This search looks for a crystal among 8 crystals with the rock-salt structure that contain chlorine whose density comes to 2.776 g/cm³, to within 0.100 g/cm³. Each is calculated in turn with PBEsol in VASP.

Available beforehand: mean atomic mass for every candidate.

```
candidate  mean atomic mass (u)
LiCl                      21.20
SrCl                      61.54
HCl                       18.23
AgCl                      71.66
CsCl                      84.18
RbCl                      60.46
AlCl                      31.22
TlCl                     119.91
```

Guide for the selection: in earlier results for crystals with the rock-salt structure that contain chlorine, mean atomic masses and densities mostly rise together. First candidate: SrCl. Density: 3.944 g/cm³. The result is above target, so AlCl, with a lower mean atomic mass of 31.22 u, is next. It gives 1.994 g/cm³. The result is below target, so RbCl, with a higher mean atomic mass of 60.46 u, is next. It gives 2.861 g/cm³. This crystal is the one the search was looking for.